Which of 9 palladium-doped crystals that contain nickel has a change in volume per atom of 1.919 %, within 0.080 %? The change in volume per atom is determined for one candidate at a time with MACE using MACE-MPA-0.

The table below lists the distance to the site's neighbours of each candidate, taken from earlier calculations.

| candidate | crystal structure | defect | mean distance to neighbours (Å) |
|---|---|---|---|
| Ca2NiN2 | I4/mmm | Pd-doped, cell of 30 atoms | 1.99 |
| Fe3Ni13 | P-6m2 | Pd-doped, cell of 48 atoms | 2.56 |
| MnFeNi6 | Fm-3m | Pd-doped, cell of 32 atoms | 2.57 |
| SrNi4O8 | R-3m | Pd-doped, cell of 26 atoms | 2.00 |
| Co5Ni4 | I4/mmm | Pd-doped, cell of 27 atoms | 2.55 |
| FeNi6Pt | P4/mmm | Pd-doped, cell of 32 atoms | 2.59 |
| Al6NiPt3 | P3m1 | Pd-doped, cell of 30 atoms | 2.71 |
| FeNi3 | Cu3Au type | Pd-doped, cell of 32 atoms | 2.57 |
| SrNi2Ge | P6_3/mmc | Pd-doped, cell of 32 atoms | 2.56 |

Earlier results for palladium-doped crystals that contain nickel point to a common trend: where the distance to the site's neighbours is larger, the change in volume per atom is mostly smaller. This relation guided the choice of candidates.

The search starts with Pd-doped FeNi3, for which the calculation gives 1.224 %. As the result falls short of the target, the search turns to a crystal with a smaller distance to the site's neighbours, namely Pd-doped Fe3Ni13 (2.56 Å), and obtains 1.033 %. The result for Pd-doped Fe3Ni13 has moved away from the target, contrary to the rule of thumb, so the distance to the site's neighbours is evidently not all that matters. Because the last value is too low, Pd-doped SrNi4O8 is chosen next for its smaller distance to the site's neighbours of 2.00 Å, yielding 1.902 %. The crystal thus satisfies the requirement, and the search concluded after three runs.